# Finding the biaxial strain in the (10-10) plane at which BiFeO3 (R3c) reaches a target in-plane stress

The aim is the biaxial strain in the (10-10) plane that brings the in-plane stress of BiFeO3 (R3c) to 1.362 GPa, within 0.300 GPa. Calculations with PBEsol in VASP answer this. Runs exist for -2, -1, +1 and +2 % and for no other setting.

At +2 %, the first run yields 2.436 GPa. Because more stretching needs more tensile stress, a value that is too high calls for −1 %. This gives −1.384 GPa. A straight line through the last two runs reaches the target at about +1.2 %. The nearest available setting, +1 %, gives 1.287 GPa. The target of 1.362 GPa is thus met within tolerance, after three runs.